Among 12 crystals of the Cu3Au type, the search looks for one with a density of states near the Fermi level of 0.364 states/eV per atom (within 0.050 states/eV per atom). Each candidate is calculated separately with LDA in SIESTA.

Previous calculations provide the volume per atom of each candidate. They are summarised in the table below.

| candidate | volume per atom (Å³) |
|---|---|
| PtW3 | 15.1 |
| AlPt3 | 14.3 |
| PtRh3 | 13.6 |
| Mg3Sb | 21.8 |
| Mn3Ge | 11.3 |
| PdIr3 | 13.9 |
| Ni3Si | 10.1 |
| ZrAl3 | 16.4 |
| AgPt3 | 15.0 |
| Ru3Ge | 13.5 |
| AuPd3 | 14.6 |
| LiAu3 | 15.4 |

Within crystals of the Cu3Au type, previous results show an opposite trend between the two properties: as the volume per atom increases, the density of states near the Fermi level mostly decreases. The next candidate is chosen with this in mind. The first candidate is AlPt3, and its density of states near the Fermi level comes out as 0.654 states/eV per atom. Too high, so the next choice is ZrAl3, whose volume per atom is larger (16.4 Å³). The result is 0.450 states/eV per atom. To bring the result down, the search picks a crystal with a larger volume per atom: Mg3Sb (21.8 Å³). It gives 0.380 states/eV per atom. This crystal fits the search, and no further candidates are needed.